## Finding the biaxial strain in the (001) plane that gives CdHg3Br8 (P-42m) a chosen in-plane stress

At what biaxial strain in the (001) plane does the in-plane stress of CdHg3Br8 (P-42m) come to -0.358 GPa, within 0.030 GPa? To answer this, we carried out PBE+D3(BJ) calculations with VASP. Only the settings -2, -1, +1 and +2 % are accessible in these calculations.

The first run, at +2 %, gives 0.310 GPa. Our value is too high. We know that more stretching needs more tensile stress, so the next setting to try is +1 %, and it yields 0.163 GPa. Fitting a straight line to the last two points gives an estimate of about -2.5 %. The next run is at the nearest available setting, -2 %, and gives -0.370 GPa. With this, the target of -0.358 GPa is met within the tolerance, and the search is finished after three runs.